Finding the right elastic constant C12 among crystals with the rock-salt structure

Here the search runs over 9 crystals with the rock-salt structure: the aim is an elastic constant C12 of 104.52 GPa, within 5.00 GPa, and each candidate is calculated on its own with PBE in Quantum ESPRESSO. Previous calculations supply the formation energy of all the candidates, gathered in the table below.

| candidate | formation energy (eV/atom) |
|---|---|
| CuO | -0.393 |
| HfC | -0.999 |
| ZrC | -0.929 |
| TiC | -0.895 |
| SrTe | -1.748 |
| InP | -0.001 |
| BaTe | -1.809 |
| CaO | -2.938 |
| VC | -0.502 |

Among crystals with the rock-salt structure, a higher formation energy has usually gone hand in hand with a higher elastic constant C12. That pattern steers the search.

For CuO, the first crystal calculated, the elastic constant C12 is 167.83 GPa.

Since the value is above the target, a crystal with a lower formation energy comes next. SrTe, whose formation energy is -1.748 eV/atom, yields 10.98 GPa.

From the last two results, the linear estimate is a formation energy of about -0.940 eV/atom. ZrC comes nearest among those not yet tried, with -0.929 eV/atom, and gives 103.36 GPa.

With that result, the search has found its crystal, after three runs.